Among 11 crystals that contain carbon, we look for one whose density equals 11.574 g/cm³ within 0.300 g/cm³. VASP calculates the density at the PBEsol level for one candidate at a time. Below, the table shows the mean atomic mass already available for all candidates.

| candidate | mean atomic mass (u) |
|---|---|
| Hf6Al2CN (C2/m) | 115.09 |
| Ta2Cr2CN3 (C2/m) | 64.99 |
| GePbC2 (P-4m2) | 75.96 |
| Hf2Nb3CN4 (Cm) | 70.37 |
| Ti2Nb2C3N (I4/mmm) | 41.45 |
| AlMo4C3 (P6_3/mmc) | 55.85 |
| ScTaC2 (Pmmn) | 62.48 |
| SmB5C (P4mm) | 30.92 |
| SiCO4 (C2) | 17.35 |
| YAl3C3 (P6_3/mmc) | 29.41 |
| HfSiC2 (Pm) | 57.65 |

For crystals that contain carbon, earlier results link a higher mean atomic mass to a higher density in most cases, and the search follows this trend.

The first candidate is AlMo4C3, with a density of 7.806 g/cm³. The result falls short of the target. We move to a higher mean atomic mass and take GePbC2 (75.96 u), which yields 8.556 g/cm³. Below target. Next comes Hf6Al2CN, with a higher mean atomic mass (115.09 u), and the result is 11.491 g/cm³. This crystal satisfies the target of 11.574 g/cm³ within the tolerance, and the search closes after three runs.